### Searching crystals that contain carbon for a given effective hole mass

Find which of 11 crystals that contain carbon has an effective hole mass within 0.10 mₑ of 0.94 mₑ. Each candidate is calculated in turn, using r2SCAN+D3(BJ) in VASP 6.6.1.

Earlier calculations give the band gap of each candidate, listed below.

```
candidate  structure  band gap (eV)
PH2SeC8F3        P-1           1.50
H8SeC13         P2/c           2.48
H2C4SN        P2_1/c           3.09
Si3PbC4         Pmm2           1.13
TeH8C13         P2/c           2.26
CO2             Pnma           7.26
C5Br4         P2_1/c           2.08
Te2C            Pnma           0.88
NaLiC2          Imm2           3.76
CuH4C5SN3       P2_1           1.47
NbBiC2        P6_3mc           0.55
```

Earlier results suggest that, for crystals that contain carbon, a larger band gap usually comes with a larger effective hole mass, so we choose accordingly. Candidate 1 is NbBiC2, with an effective hole mass of 0.43 mₑ. The value is too low. Moving to a larger band gap, CuH4C5SN3 (1.47 eV) gives 1.62 mₑ. Linearly, the target corresponds to a band gap of about 0.94 eV. Among the remaining crystals, Te2C, with 0.88 eV, is nearest. It gives 0.62 mₑ. The linear estimate for the band gap is about 1.07 eV. The nearest candidate left is Si3PbC4 (1.13 eV), giving 0.66 mₑ. Conclusion: the search, which took four runs, did not turn up a suitable crystal. By the guiding rule and the values obtained, the band gap ought to lie between 1.13 eV and 1.47 eV. No untried candidate is in that range. The result nearest to it came from Si3PbC4, at 0.66 mₑ.